Among 12 films with (110) faces, we search for an ionisation energy of 4.5 eV, with a tolerance of 0.2 eV. The ionisation energy is calculated for one candidate after another, with PBE in VASP.

Earlier calculations give the mean nearest-neighbour distance for each candidate. They are listed in the table below.

```
candidate      crystal structure    film  mean nearest-neighbour distance (Å)
In2Se3(110)                 Imm2   3.9 Å                                 2.54
AgIO4(110)                 I-42m   7.4 Å                                 1.89
HfSiO4(110)             I4_1/amd   9.4 Å                                 1.73
HfSnS4(110)                 Imma   7.8 Å                                 2.46
CaO(110)               rock salt   8.6 Å                                 2.32
MgSnS2(110)               P4/mmm  11.2 Å                                 2.60
CdO(110)             zinc blende   5.5 Å                                 2.14
Mg2As2O7(110)               C2/m   5.2 Å                                 1.77
Na2Te(110)          antifluorite  10.4 Å                                 3.10
PbTe(110)              rock salt  13.9 Å                                 3.10
TiO2(110)               I4_1/amd   6.7 Å                                 1.86
ZnSnSb2(110)               I-42d   9.0 Å                                 2.71
```

For films with (110) faces, earlier results show that the mean nearest-neighbour distance and the ionisation energy mostly move in opposite ways. So a larger mean nearest-neighbour distance points to a lower ionisation energy. I chose candidates with this in mind.

1. The first candidate is CdO(110). Its ionisation energy comes out as 5.6 eV.
2. That value is too high. We move to a larger mean nearest-neighbour distance and take In2Se3(110), whose mean nearest-neighbour distance is 2.54 Å. The result is 5.7 eV.
3. The result for In2Se3(110) moved away from the target. This goes against the rule of thumb. So mean nearest-neighbour distance is not all that counts. We continue the search. Since the result is too high, we look for a larger mean nearest-neighbour distance. Na2Te(110) has 3.10 Å. Its result is 4.7 eV.

It meets the target within the tolerance. The search needed three runs to find this crystal.